Among 13 crystals of space group R3m, we look for one whose minimum optical phonon frequency comes to 66 cm⁻¹, allowing 3 cm⁻¹. The minimum optical phonon frequency is obtained with MACE-MPA-0 in MACE 0.3.16, candidate by candidate. Earlier calculations give the mean nearest-neighbour distance of each candidate, as listed in the following table.

```
candidate     mean nearest-neighbour distance (Å)
CoNi3Pd4                                    2.579
HfVWC2                                      2.139
In5As2P2N                                   2.479
Sc2Hf3C4O                                   2.259
YNbNi2Sn2                                   2.572
CoNi2Ru2Si10                                2.354
ZrGe5Sn4                                    2.614
Hf4NiPt3Ge4                                 2.601
Ti2Si3C5                                    1.945
BeHgS2                                      2.230
ZnSiSb2                                     2.608
Al2CS                                       2.036
Ta2Co9W                                     2.494
```

For crystals of space group R3m, earlier results link a larger mean nearest-neighbour distance to a lower minimum optical phonon frequency in most cases. The choice of the next candidate follows this rule. A first calculation, for Al2CS, yields a minimum optical phonon frequency of 146 cm⁻¹. With the last value too high, CoNi3Pd4 is taken next, as its mean nearest-neighbour distance (2.579 Å) is larger. The calculation yields 46 cm⁻¹. Drawing a straight line through the last two points, one expects the target at a mean nearest-neighbour distance of roughly 2.470 Å. The nearest remaining crystal is In5As2P2N, with 2.479 Å, which yields 31 cm⁻¹. With In5As2P2N, the result departs from the target rather than approaching it. This shows that the mean nearest-neighbour distance is not all that matters, and the search continues. Since the value falls short of the target, the search moves to BeHgS2, whose mean nearest-neighbour distance of 2.230 Å is smaller. Its result is 67 cm⁻¹. Since this falls within the tolerance, the search is complete and this crystal is the answer.